Finding the share of Ge replaced by As that gives GeSn (zinc blende) a target lattice parameter a

At what share of Ge replaced by As does the lattice parameter a of GeSn (zinc blende) come to 6.2949 Å, within 0.0030 Å? To find out, we ran revPBE calculations in VASP 6.6.1 at several settings. Because runs can only be done at 0, 6.25, 12.5 and 25 %, the question has to be settled at one of these settings.

Starting from 0 %, the result is 6.2692 Å. Since the extreme setting we began with gave a value that was too low, the search could only proceed in one direction. Running 6.25 % next gave 6.2871 Å.

The direction is right but the step was too small. Going further to 25 % gives 6.3342 Å. Because the runs at 6.25 % and 25 % lie on either side of the target, we run at 12.5 % next and obtain 6.3007 Å. Between the neighbouring settings 6.25 % and 12.5 % the result passes the target of 6.2949 Å, yet neither of them lands within the tolerance. The closest we can get is 12.5 %, which gives 6.3007 Å. A linear estimate between the two places the target at about 9.8 %.